The target was a lattice parameter a of 3.0059 Å, within 0.0200 Å, for ScPd (CsCl type), to be reached by choosing the share of Sc replaced by Li. The calculations were done with LDA in ABINIT. Runs were possible only at 0, 25, 75 and 100 %.

At 100 %, the first result was 2.8932 Å.
Because the first run had already used an extreme setting and its value was too low, the search could only move in one direction. The next run used 75 %, which gave 2.9940 Å.
Since this lay within the tolerance, the search was complete.